The task is to find, among 11 crystals of space group P-1, a crystal with a volume per atom of 21.67 Å³, within 0.40 Å³. Each candidate is calculated in turn with PBE in VASP 6.6.1. The candidates and their mean atomic mass, which is known in advance, are as follows.

| candidate | mean atomic mass (u) |
|---|---|
| Mn2FeP12 | 35.83 |
| Ca8SbAsP2I4 | 67.93 |
| CuWS4 | 62.60 |
| Bi3PO7 | 69.99 |
| SrMn4As6 | 68.81 |
| SiGeSn2O8 | 38.84 |
| Zr2HfTiO8 | 44.73 |
| ErAlIn3Fe | 99.09 |
| ZrTiSiSnO8 | 34.49 |
| Cr3SnAs7 | 72.65 |
| Ba2Sr2ZrHf3O12 | 63.43 |

Earlier results for crystals of space group P-1 show that those with a higher mean atomic mass mostly have a larger volume per atom. We use this to guide the choice.

1. The search begins with Bi3PO7, which gives 13.95 Å³.
2. Too low. We move to ErAlIn3Fe, whose mean atomic mass is higher at 99.09 u, and get 21.47 Å³.

ErAlIn3Fe meets the target with 21.47 Å³, after two runs.